Selecting sheets that contain selenium by their electron affinity

We looked for an electron affinity of 4.193 eV, within 0.060 eV, among 11 sheets that contain selenium. One candidate at a time was calculated with HSE06 in VASP 6.6.1. The crystal structures had been relaxed beforehand with a different method, PBE+D3(BJ). Earlier calculations provide the band gap for every candidate. These values are given in the following table.

```
candidate                            form  band gap (eV)
HfSnSe2S2                        2 layers            0.2
Sb2TeSeS                         2 layers            0.7
InSe                 parallel, Se over Se            2.0
SnSe2                        single layer            1.4
BiSb3Te5Se                   single layer            1.0
MoSe2             turned 180°, Se over Mo            1.6
LiHf2CuSe5                       2 layers            1.1
WSe2                             2 layers            1.8
ZrHfSe4                      single layer            1.1
GaSe        turned 180°, Se over a hollow            2.3
WMoSe4                           4 layers            1.4
```

In earlier results for sheets that contain selenium, crystals whose band gap is larger mostly have a smaller electron affinity. We rely on this trend when selecting candidates. We started with WMoSe4, which gave 3.859 eV. To raise the result, the next candidate needed a smaller band gap. LiHf2CuSe5, with 1.1 eV, gave 4.083 eV. The last two results define a straight line that reaches the target at a band gap of about 1.0 eV. The nearest remaining candidate, BiSb3Te5Se with 1.0 eV, gave 4.191 eV. The target was reached with BiSb3Te5Se, at 4.191 eV.